## A search among crystals that contain indium for a chosen minimum direct gap

The search covered 15 crystals that contain indium, and the aim was a minimum direct gap of 4.425 eV, within 0.090 eV. The minimum direct gap was obtained for each candidate in turn with PBEsol+D3(BJ) in GPAW 26.7.0. The table below lists the mean atomic mass of the candidates, which was known before the search began.

| candidate | structure | mean atomic mass (u) |
|---|---|---|
| GaInS2 | R3m | 62.17 |
| InAlSb2 | P-4m2 | 96.33 |
| LiInC | half-Heusler | 44.59 |
| AlInCu2O4 | P2/m | 41.61 |
| NaInCl4 | R-3m | 46.60 |
| GaIn2AsP2 | P3m1 | 72.71 |
| Al2InP3 | P3m1 | 43.62 |
| Al2InAsP2 | I-4m2 | 50.94 |
| AlGa2InP4 | P-42m | 50.64 |
| In2AsP | R3m | 83.88 |
| InN | rock salt | 64.41 |
| RbCaInP2 | P-4m2 | 60.46 |
| In3AsP2 | P3m1 | 80.22 |
| NaInF4 | R-3m | 35.63 |
| AlInAsP | R3m | 61.92 |

The selection was guided by earlier results for crystals that contain indium, in which the minimum direct gap was mostly smaller where the mean atomic mass was higher.

The first candidate was GaIn2AsP2, whose minimum direct gap came out at 0.172 eV.

This was too low, so a crystal with a lower mean atomic mass was taken next: NaInF4, whose mean atomic mass was 35.63 u. It gave 4.451 eV.

This result met the target of 4.425 eV within the tolerance, so the crystal sought had been identified after two runs.